One candidate at a time, PBE+D3(BJ) calculations in CP2K give the band gap of 8 crystals of space group Pnma, until one reaches 1.7 eV within 0.1 eV. The table below collects the formation energy of all candidates, as obtained in earlier calculations.

<table>
<tr><th>candidate</th><th>formation energy (eV/atom)</th></tr>
<tr><td>Sb2Se3</td><td>−0.2383</td></tr>
<tr><td>BiSCl</td><td>−0.7523</td></tr>
<tr><td>K3LiGe4</td><td>−0.2805</td></tr>
<tr><td>Cs3LiGe4</td><td>−0.2745</td></tr>
<tr><td>Rb3LiGe4</td><td>−0.2641</td></tr>
<tr><td>P2Se3</td><td>0.0189</td></tr>
<tr><td>BaCl2</td><td>−2.7965</td></tr>
<tr><td>SrInSn</td><td>−0.5490</td></tr>
</table>

Earlier results for crystals of space group Pnma show that those with a higher formation energy mostly have a smaller band gap. The search uses this to choose the next candidate.

First calculated is Sb2Se3. Its band gap comes out as 0.7 eV.

Too low. The next candidate, BiSCl, has a lower formation energy of −0.7523 eV/atom and gives 1.7 eV.

With this value inside the tolerance, the crystal is the one sought, and the workflow finishes after two runs.